This search looks for a crystal among 10 crystals of space group Cmme whose formation energy comes to -0.392 eV/atom, to within 0.030 eV/atom. Each is calculated in turn with r2SCAN in VASP.

Mean nearest-neighbour distance of the candidates, from earlier calculations:

```
candidate,mean nearest-neighbour distance (Å)
HfCoPdSi2,2.3910
InAu3BiSb,2.8142
TiAuPd,2.6783
Al2CuIr,2.5426
HfCoNiSi2,2.3501
HfCoPtSi2,2.3884
InAgO,2.1508
NbWSi4,2.6347
TiMo,2.6714
Y2ScInN4,2.3429
```

Earlier results for crystals of space group Cmme show that a larger mean nearest-neighbour distance mostly comes with a higher formation energy. This guides the choice of candidate.

The first crystal calculated is InAu3BiSb, with a formation energy of -0.074 eV/atom.

The result is above target, so TiMo, with a smaller mean nearest-neighbour distance of 2.6714 Å, is next. It gives -0.010 eV/atom.

The result for TiMo moved away from the target, against the rule of thumb. Mean nearest-neighbour distance is not all that counts. Result too high. Next candidate Al2CuIr, mean nearest-neighbour distance 2.5426 Å, smaller than before. Result -0.740 eV/atom.

Line through the last two results: mean nearest-neighbour distance ≈ 2.6040 Å. Nearest candidate left is NbWSi4 at 2.6347 Å. It gives -0.368 eV/atom.

This crystal is the one the search was looking for.